Let's find which of 10 crystals with the antifluorite structure reaches a Fermi velocity of 11.2 ×10⁵ m/s, within 0.3 ×10⁵ m/s. The Fermi velocity of each candidate comes from PBEsol in the unnamed plane-wave code, one at a time. From earlier calculations, we already know the mean nearest-neighbour distance of each candidate:

| candidate | mean nearest-neighbour distance (Å) |
|---|---|
| Zn2Au | 2.59 |
| In2Pt | 2.76 |
| Zn2Ge | 2.57 |
| In2Ag | 2.84 |
| Ni2Si | 2.27 |
| Ir2P | 2.40 |
| Pd2Si | 2.45 |
| Pt2Si | 2.46 |
| Ga2Pt | 2.56 |
| Mg2Cd | 2.89 |

Among crystals with the antifluorite structure, a larger mean nearest-neighbour distance has mostly gone with a higher Fermi velocity in earlier results, so we can use the mean nearest-neighbour distance as a guide.

We start with Ga2Pt, and its Fermi velocity comes out at 10.6 ×10⁵ m/s. Too low. We go to a larger mean nearest-neighbour distance and take Zn2Au, whose mean nearest-neighbour distance is 2.59 Å. That gives 11.5 ×10⁵ m/s. That is within the tolerance, so this crystal is the one we were looking for, found after two runs.